The question here is at which biaxial strain in the (10-10) plane the volume per atom of ZnS (wurtzite) reaches 18.89 Å³, within 0.02 Å³. We answer it with PBEsol+D3 calculations in GPAW. The settings available for a run are -0.75, 0, +0.75 and +1.5 %, and nothing in between.

The first run, at 0 %, gives 18.72 Å³.

Running +0.75 % next gives 18.88 Å³. This setting was chosen because the value was too low and stretching a crystal usually gives it more volume. The result falls within the tolerance, which completes the search.